## Determination of the biaxial strain in the (100) plane at which SiGe2SnO8 (C2) attains a specified density

For SiGe2SnO8 (C2), the biaxial strain in the (100) plane is to be found at which the density equals 3.814 g/cm³ within 0.020 g/cm³. Runs are made with PBEsol in Quantum ESPRESSO 7.5. Runs are limited to the following settings: -3, -1.5, 0, +1.5 and +3 %.

The search is begun at −3 %, where 3.981 g/cm³ is found. The current value being too high, the next setting is taken on the side indicated by the fact that stretching a crystal usually lowers its density. At 0 %, 3.815 g/cm³ is found. Agreement with the target within the tolerance is reached, and the search is closed, two runs having been made.